We want the strain along [110] under uniaxial stress at which Zr2SiGeO8 (I-4) has a mean nearest-neighbour distance of 1.8007 Å, with a tolerance of 0.0005 Å. Each run is a PBE calculation in VASP 6.6.1. Only the following settings can be used in a run: -2.4, -1.2, 0, +1.2 and +2.4 %.

We start at −1.2 %. The result is 1.7952 Å. The next run uses +1.2 % and gives 1.8022 Å. This choice follows from two facts: the value so far is too low, and stretching a crystal usually moves its atoms apart. Since the target falls between the values at −1.2 % and +1.2 %, we try 0 %, between these two settings. The result is 1.8009 Å. No further runs are needed, because this value is within the tolerance. In total, the search took three runs. If we interpolate between the runs, the setting for exactly 1.8007 Å is about −0.04 %.